To find which of 10 crystals with the half-Heusler structure has a maximum zone-centre phonon frequency without LO shift of 329 cm⁻¹ within 8 cm⁻¹, calculations with PET-OMat-S in UPET 0.3.1 were carried out candidate by candidate. Earlier calculations have provided the volume per atom for each candidate. These values are given below.

```json
[
  {"candidate": "VFeSb", "volume per atom (Å³)": 16.155},
  {"candidate": "LuPdSb", "volume per atom (Å³)": 23.089},
  {"candidate": "MnPtP", "volume per atom (Å³)": 16.716},
  {"candidate": "TaCoSn", "volume per atom (Å³)": 17.670},
  {"candidate": "LuNiSb", "volume per atom (Å³)": 20.401},
  {"candidate": "LuPtSb", "volume per atom (Å³)": 23.202},
  {"candidate": "VNiSi", "volume per atom (Å³)": 13.636},
  {"candidate": "VFeP", "volume per atom (Å³)": 12.625},
  {"candidate": "MgInSb", "volume per atom (Å³)": 29.802},
  {"candidate": "TiCoP", "volume per atom (Å³)": 13.460}
]
```

For crystals with the half-Heusler structure, earlier results indicate that the maximum zone-centre phonon frequency without LO shift is mostly lower where the volume per atom is larger. This was taken into account when the candidates were chosen. First, VFeSb was calculated, yielding a maximum zone-centre phonon frequency without LO shift of 276 cm⁻¹. This result is too low, so a candidate with a smaller volume per atom was taken next: VFeP, with a volume per atom of 12.625 Å³. It gave 365 cm⁻¹. The two most recent results, joined by a straight line, point to a volume per atom of roughly 14.053 Å³. VNiSi, with 13.636 Å³, is the nearest remaining candidate, and its calculation gave 334 cm⁻¹. The calculation for VNiSi gave 334 cm⁻¹, which satisfies the target of 329 cm⁻¹, after three runs in total.